# Finding the biaxial strain in its plane that gives VBrO (single layer) a chosen film height

The aim is to find the biaxial strain in its plane that gives VBrO (single layer) a film height of 5.64 Å, to within 0.01 Å. Runs with MACE-MPA-0 in MACE settle the question. Runs are available only at the following settings: -0.75, 0, +0.75 and +1.5 %.

The first calculation is done at 0 % and comes out at 5.61 Å. The result falls short of the target. A second run at +1.5 % is needed to see which way to go, and it gives 5.53 Å. Drawing a straight line through the last two results puts the target near -0.56 %. The closest setting on offer is -0.75 %, and it gives 5.64 Å. This result is close enough to the target of 5.64 Å, and the search stops after three runs.

All runs from this section are collected below, in the order in which they were made.

| strain (%) | height (Å) |
|---|---|
| 0 | 5.61 |
| 1.5 | 5.53 |
| -0.75 | 5.64 |